Using PBEsol in VASP 6.6.1, I searched for the biaxial strain in the (001) plane at which ZnNiCu2 (P4/mmm) has a volume per atom of 11.53 Å³, to within 0.01 Å³. The available runs cover -1, 0, +1 and +2 % and nothing in between.

At 0 % the result is 11.44 Å³. At this point the value was too low, and it is known that stretching a crystal usually gives it more volume. Following that, I tried +2 %, which gave 11.60 Å³.

By a linear estimate from the last two runs, the target lies near +1.1 %. I run the closest available setting, +1 %, and get 11.53 Å³. This lies close enough to the target of 11.53 Å³, and I stopped after three runs.